Crystals of two elements screened by Debye temperature

The target was a Debye temperature of 278.8 K, within 20.0 K, among 15 crystals of two elements. Each candidate was calculated separately with PET-OMAD-S in UPET. The known values of mean atomic mass for the candidates were:

```
candidate    structure  mean atomic mass (u)
LuIn3       Cu3Au type                129.86
CuRu3            P-6m2                 91.69
Nb3Au            Pm-3n                118.92
RhTe2             Pa-3                119.37
ZrS2            P2_1/c                 51.78
ZrTi            P4/mmm                 69.55
Cr3W             Fm-3m                 84.96
Ge2B13            R-3m                 19.05
Li3P          P6_3/mmc                 12.95
Sc2Ir           I4/mcm                 94.04
SiC               Imm2                 20.05
CdSe       zinc blende                 95.69
Nb3V             Fm-3m                 82.42
Al3Cu           I4/mmm                 36.12
TaPt            P4/mmm                188.01
```

Among crystals of two elements, a higher mean atomic mass had mostly gone with a lower Debye temperature in earlier results, and the candidates were chosen accordingly.

The search started with CuRu3, for which the result was 467.1 K. This was too high, so a crystal with a higher mean atomic mass came next: LuIn3, with 129.86 u. It gave 170.7 K. The linear estimate from the last two results pointed to a mean atomic mass of about 115.94 u, and Nb3Au, whose mean atomic mass was 118.92 u, came closest of the remaining crystals. It gave 285.0 K. This crystal met the tolerance, and the search stopped after three runs.